At what pressure does the volume per atom of K2AlAuI6 (P4/mmm) reach 33.3 Å³, within 0.3 Å³? Calculations with WC in SIESTA answer this. The settings that can be computed are 0, 2, 4 and 6 GPa.

First run: 37.4 Å³ at 0 GPa. The last result was too high. The choice of the next setting follows from the fact that pressure lowers the volume per atom. That setting is 4 GPa. It yields 33.5 Å³. This lies close enough to the target of 33.3 Å³. The search stops after two runs.